### Tuning the lattice parameter a of Pd2Ge (P-62m) by share of Ge replaced by Si

At which share of Ge replaced by Si does the lattice parameter a of Pd2Ge (P-62m) come to 6.46 Å, within 0.01 Å? We answer this with calculations using PBEsol in VASP 6.6.1. The settings available for the runs were 0, 33.3, 66.7 and 100 %, and no others.

The search begins at 0 %, with a result of 6.70 Å. Because the starting setting was already at the edge of the range, a result that is too high leaves the search with only one direction to move in. Trying 66.7 % next gives 6.54 Å. That moved in the right direction, though not far enough. The next run is further on, at 100 %, with 6.47 Å. With this result inside the tolerance, we can stop the search.